### Which of the crystals that contain sulfur has the wanted formation energy

The formation energy is to be -0.526 eV/atom, within 0.030 eV/atom, for one of 10 crystals that contain sulfur. Candidates are calculated singly with PBE+D4, using CP2K 2026.2.

The table gives the known mean atomic mass of each candidate.

```
candidate    structure  mean atomic mass (u)
Bi3Te2S          P-3m1                 152.4
CdS5            Pmn2_1                  45.5
Cu2AuAsSe3S         Cm                  83.5
Cu2BiSbS4       P2_1/m                  73.3
Li3PSe2S2         Fmm2                  34.2
NaAg2PS4       P-42_1m                  49.7
MgHgS2           P-4m2                  72.3
Sb2S2O          P4/nmm                  64.7
CaCuSO            Pmmm                  37.9
Zn8Te4Se3S       I-4m2                  81.4
```

We are guided by earlier results for crystals that contain sulfur: where the mean atomic mass is higher, the formation energy is mostly higher as well.

Starting with MgHgS2, the calculated formation energy is -0.860 eV/atom. The result is too low, so a crystal with a higher mean atomic mass comes next: Cu2AuAsSe3S, with a mean atomic mass of 83.5 u. It gives -0.028 eV/atom. From the last two results, a straight line places the target at about 76.8 u in mean atomic mass. We take Cu2BiSbS4 (73.3 u) and obtain -0.351 eV/atom. Conclusion: the search, which took three runs, did not turn up a suitable crystal. By the guiding rule and the values obtained, the mean atomic mass ought to lie between 72.3 u and 73.3 u. No untried candidate is in that range. The result nearest to it came from Cu2BiSbS4, at -0.351 eV/atom.